The biaxial strain in the (0001) plane at which the minimum direct gap of Zr2Hf3Se7S3 (P3m1) reaches 1.28 eV, within 0.01 eV, is sought by calculations with r2SCAN+D3(BJ)-ATM in the unnamed plane-wave code. The crystal structures had been relaxed beforehand with r2SCAN+D3(BJ). Calculations are available for -1.5, -0.75, 0, +0.75 and +1.5 % only.

At 0 %, the first run yields 1.32 eV. This is too high, and the direction of the required change is not known from one run, so a second run is made at -0.75 %. It gives 1.28 eV. With this, the tolerance is satisfied. In total, two runs were made.